Calculations with AM05, performed in VASP 6.6.1, are used to locate the pressure at which ZrSi2GeO8 (C2/m) has an effective electron mass of 1.004 mₑ, within 0.004 mₑ. The geometries were not optimised in these calculations but taken from an earlier relaxation with r2SCAN. Calculations are available only at the following settings: 0, 2, 4, 6 and 8 GPa.

A first calculation at 0 GPa yields 0.937 mₑ. The search began at the very edge of the available settings, and that first result fell short. The next step was therefore 2 GPa, and it produced 0.970 mₑ.

A straight line through the last two runs reaches the target at about 4.1 GPa. The nearest available setting is 4 GPa, which gives 0.996 mₑ. The change was in the right sense but too small, and the search proceeds further, to 6 GPa, where the result is 1.016 mₑ. None of the available settings reproduces 1.004 mₑ within the tolerance. The two adjacent settings 4 GPa and 6 GPa give results on either side of it. The closest is 4 GPa, at 0.996 mₑ, while a straight line drawn between the two results crosses the target at approximately 4.8 GPa.